For Cs2AgBiCl6 (Fm-3m), the biaxial strain in the (111) plane is changed until the band gap comes to 1.800 eV, within 0.006 eV. Method: PBE. Program: VASP. Runs are available only at -3.6, -2.4, -1.2 and 0 %.

At -1.2 %, the first run gives 1.810 eV.

The result is too high. One point does not give a direction. So the next run is at -2.4 %, giving 1.781 eV.

Settings -2.4 % and -1.2 % bracket the target of 1.800 eV. Both miss the tolerance. -1.2 % comes closest, with 1.810 eV. The target would be reached at about -1.6 % on a straight line between them.